Strain along [0001] under uniaxial stress as a means of setting the density of B2SbP (R3m)

The question addressed here is what strain along [0001] under uniaxial stress gives B2SbP (R3m) a density of 4.958 g/cm³, allowing a deviation of 0.010 g/cm³. It is answered by calculations with PBE+D3 in VASP. The setting may take the values -3, -1.5, 0, +1.5 and +3 % and no others.

The value obtained at 0 %, the starting point, is 4.903 g/cm³.

The result up to this point is too low. Given that stretching a crystal usually lowers its density, the setting −1.5 % is taken next, and it gives 4.959 g/cm³. This value meets the target within the tolerance, and the search is therefore complete.